**Setting the minimum direct gap of SiGe (R-3m) by variation of thickness of a hydrogen-capped film with (11-20) faces**

The question addressed was at what thickness of a hydrogen-capped film with (11-20) faces the minimum direct gap of SiGe (R-3m) would be 1.992 eV, with a tolerance of 0.060 eV. It was answered by a series of PBEsol calculations in VASP 6.6.1. The crystal structures had been relaxed beforehand with PBE. Runs were possible only at the following settings: 4, 6, 7.9 and 9.9 Å.

At 6 Å, the initial calculation yielded 1.343 eV. The result fell short of the target. With only one run, the direction of change was not yet known, so a further run was made at 4 Å, which gave 1.989 eV. This value satisfied the tolerance set for the target, and the search finished after two runs in total.